Find the strain along [0001] under uniaxial stress for which the density of states near the Fermi level of Nb3AlPtMo3 (R3) equals 1.259 states/eV per atom, within 0.006 states/eV per atom. The calculations use PBE and run in GPAW. Only the following settings can be computed: -2, -1, 0, +1 and +2 %.

The first setting is 0 %. The value there is 1.234 states/eV per atom.

This is too low. One run does not show which way to go. So a second run is made at +2 %. It gives 1.283 states/eV per atom.

A linear estimate from the last two runs gives about +1.0 %. The nearest available setting is +1 %. There we get 1.262 states/eV per atom.

The target of 1.259 states/eV per atom is reached within the tolerance. The search ends after three runs.